### Finding the share of Zn replaced by Cd at which MgZn3O4 (Cmc2_1) reaches a target volume per atom

Using Quantum ESPRESSO 7.5 with PBEsol, we search for the share of Zn replaced by Cd that gives MgZn3O4 (Cmc2_1) a volume per atom of 15.009 Å³, accepting any result within 0.200 Å³ of this value. Runs are available at 0, 16.7, 66.7, 83.3 and 100 % and at no other setting.

We begin at 83.3 %, where the calculation yields 14.434 Å³.

Since the value is too low and a single point cannot indicate which way to proceed, a second run at 100 % follows. It gives 14.963 Å³. The result therefore agrees with the target of 15.009 Å³ within the tolerance, and no further runs are needed.